**Controlling the volume per atom of YIn3N4 (R-3m) by share of In replaced by Al**

At what share of In replaced by Al does the volume per atom of YIn3N4 (R-3m) reach 11.2 Å³ within 0.2 Å³? Runs with PW91 in SIESTA settle this. Calculations are available only at 0, 33.3, 50, 83.3 and 100 %, so the answer must be chosen from these settings.

Starting at 0 % gives 13.7 Å³. The value from the first run, made at a limiting setting, exceeds the target. The search therefore continues on the only side left, where 50 % gives 11.9 Å³.

The last two points, joined by a straight line, meet the target at roughly 69 %. The closest available setting is 83.3 %, with a result of 10.7 Å³. The target of 11.2 Å³ falls between the results for the neighbouring settings 50 % and 83.3 %, yet both miss it by more than the tolerance. The nearest result is 10.7 Å³ for 83.3 %. Linear interpolation places the target at about 69 %.

A complete list of the runs, in the order they were made, appears in the table below.

| share replaced (%) | volume per atom (Å³) |
|---|---|
| 0 | 13.7 |
| 50 | 11.9 |
| 83.3 | 10.7 |